Pressure as a control on the lattice parameter a of WMo (Cmme)

At which pressure would the lattice parameter a of WMo (Cmme) come to 3.143 Å, within 0.004 Å? We answered this with PET-OMat-S runs in UPET. The available runs covered 0, 3, 6 and 12 GPa and no other settings.

The first run, at 0 GPa, gave 3.174 Å.

So far the value had been too high. As pressure usually shortens the lattice parameters, the search continued at 6 GPa, where the result was 3.151 Å.

The last step went the right way but not far enough, so the next run was at 12 GPa. It gave 3.131 Å.

No available setting reached the target of 3.143 Å within the tolerance. It lay between the results for the neighbouring settings 6 GPa and 12 GPa, of which 6 GPa was closer at 3.151 Å. Drawing a straight line between the two gave about 8.4 GPa.